**Selection of crystals that contain iron by longitudinal speed of sound**

The question addressed here is which of 10 crystals that contain iron has a longitudinal speed of sound of 5.7 km/s, within 0.1 km/s. The longitudinal speed of sound is calculated for one candidate at a time with SevenNet-0 in SevenNet 0.13.0. For each candidate the mean nearest-neighbour distance is known from prior calculations, as set out below.

```
candidate           mean nearest-neighbour distance (Å)
NaFeSn (P6_3/mmc)                                2.8557
Fe3Co4Ni4Pt (Pmm2)                               2.4809
Fe2CoNi3Pd2 (C2/m)                               2.5395
Na2FeCoO4 (P-3m1)                                2.1462
LiHfFeO4 (I-4m2)                                 2.0604
HfFeIr6 (Fm-3m)                                  2.7535
FeNi2Pt (Pmm2)                                   2.5180
YFeNi3Pt (P-6m2)                                 2.5411
Nb2Fe3Mo (R-3m)                                  2.5925
Fe3Co2Pt (P4/mmm)                                2.5086
```

Prior results for crystals that contain iron suggest that the longitudinal speed of sound is mostly lower where the mean nearest-neighbour distance is larger, and the search makes use of this relation. The first calculation concerns NaFeSn and yields a longitudinal speed of sound of 3.6 km/s. This result is too low, so a crystal with a smaller mean nearest-neighbour distance is taken next: Na2FeCoO4, whose mean nearest-neighbour distance is 2.1462 Å. It gives 5.8 km/s. Accordingly, this is the crystal sought, and no further candidates need to be examined.